Question: which of 11 crystals with the cubic perovskite structure reaches a minimum direct gap of 3.24 eV, within 0.20 eV? I compute candidates one by one using PBE+D3(BJ) in CP2K 2026.2. Known mean nearest-neighbour distances from earlier calculations, one per candidate:

\begin{tabular}{lr}
\hline
candidate & mean nearest-neighbour distance (Å) \\
\hline
CsCaH3 & 2.48 \\
CsPbI3 & 3.43 \\
LaAlO3 & 2.05 \\
RbMgF3 & 2.22 \\
KMgF3 & 2.18 \\
CsCaF3 & 2.47 \\
CsMgF3 & 2.29 \\
CsPbCl3 & 3.07 \\
NaMgF3 & 2.12 \\
CsPbF3 & 2.65 \\
CsPbBr3 & 3.21 \\
\hline
\end{tabular}

Earlier results for crystals with the cubic perovskite structure show that those with a larger mean nearest-neighbour distance mostly have a smaller minimum direct gap. I use this to guide the choice.

My first run is for NaMgF3. The minimum direct gap is 6.47 eV.

The result is above the target. Next is CsPbF3, whose mean nearest-neighbour distance is larger at 2.65 Å. It gives 2.82 eV.

A straight line through the last two results puts the target at a mean nearest-neighbour distance of about 2.59 Å. Of those left, CsCaH3 comes nearest (2.48 Å), and it gives 3.17 eV.

At 3.17 eV, CsCaH3 meets the target of 3.24 eV, after three runs.